The strain along [001] under uniaxial stress at which the volume per atom of AlGa3SbAs3 (Cm) reaches 24.63 Å³, within 0.02 Å³, is determined from GFN1-xTB calculations performed with tblite 0.8.0. The search was confined to the discrete settings -1.6, -0.8, 0, +0.8 and +1.6 %.

A value of 24.39 Å³ results from the initial calculation at −1.6 %.
The value obtained so far was too low. Since stretching a crystal usually gives it more volume, the search was moved to −0.8 %, where 24.47 Å³ was obtained.
A straight line through the last two runs reaches the target at about +0.80 %. The nearest available setting, +0.8 %, gives 24.63 Å³.
The result falls within the tolerance, and the search was terminated at this point.